Finding the share of Y replaced by Ga that gives Y2Sc3N5 (C2/m) a chosen lattice parameter a

We look for the share of Y replaced by Ga at which the lattice parameter a of Y2Sc3N5 (C2/m) reaches 10.281 Å, within 0.020 Å, using PBEsol in VASP. We can run at 0, 25, 50, 75 and 100 % only.

First, at 0 %: 10.331 Å.

Since the opening run used a limiting setting and its value was too high, only one side is left to try. Running 50 % next gives 10.220 Å.

Linearly, the last two runs point to about 23 %. Running at 25 %, the nearest available, yields 10.268 Å.

That is close enough to the target of 10.281 Å, and the search stops here.